This search looked among 10 crystals that contain indium for one with a formation energy of -0.603 eV/atom, within 0.050 eV/atom. Candidates were calculated one after another using PBE in Quantum ESPRESSO. Each candidate's mean atomic mass was known beforehand, as listed here.

```json
[
  {"candidate": "In5As4P", "structure": "I-4m2", "mean atomic mass (u)": 90.48},
  {"candidate": "In5AsP3N", "structure": "Cm", "mean atomic mass (u)": 75.60},
  {"candidate": "Sc3AlInN5", "structure": "Cm", "mean atomic mass (u)": 34.67},
  {"candidate": "GaInBi2", "structure": "P4_2/nmc", "mean atomic mass (u)": 150.63},
  {"candidate": "AlIn2As2P", "structure": "I-4m2", "mean atomic mass (u)": 72.91},
  {"candidate": "MgIn2SiO6", "structure": "P-6m2", "mean atomic mass (u)": 37.80},
  {"candidate": "GaIn3As4", "structure": "Pm", "mean atomic mass (u)": 89.23},
  {"candidate": "InAgS2", "structure": "I-42d", "mean atomic mass (u)": 71.70},
  {"candidate": "ScAl2In3N6", "structure": "P31m", "mean atomic mass (u)": 43.95},
  {"candidate": "In2PTe", "structure": "R-3m", "mean atomic mass (u)": 97.05}
]
```

Earlier results for crystals that contain indium showed that those with a higher mean atomic mass mostly had a higher formation energy. This guided the choice of candidates. The search began with In2PTe, whose formation energy came out as -0.165 eV/atom. Since the value was too high, InAgS2 was calculated next, as its mean atomic mass of 71.70 u was lower. The result was -0.444 eV/atom. A linear estimate from the last two results placed the target near a mean atomic mass of 57.25 u. The closest remaining candidate was ScAl2In3N6, at 43.95 u, which gave -0.624 eV/atom. This crystal met the target of -0.603 eV/atom and was therefore the one sought.